For CoAuAs (P-62m), we search for the pressure that brings the maximum atomic spin moment to 0.87 μB, within 0.01 μB. Each run uses PBE in GPAW. Before these calculations, the crystal structures were relaxed with PBEsol. The available runs use 0, 2.5, 5 and 7.5 GPa, and nothing lies in between.

Starting at 0 GPa, we find 0.96 μB. The search starts at the end of the available range, but the value there is too high. As a result, every remaining candidate lies on one side, and 2.5 GPa comes next. It yields 0.91 μB. From a straight line through the last two points, the target lies at about 4.5 GPa. The nearest setting, 5 GPa, gives 0.87 μB. That is close enough to the target of 0.87 μB, and the search ends here.

All runs from the steps above appear in the table below, in the sequence in which they take place.

| pressure (GPa) | max. spin moment of an atom (μB) |
|---|---|
| 0 | 0.96 |
| 2.5 | 0.91 |
| 5 | 0.87 |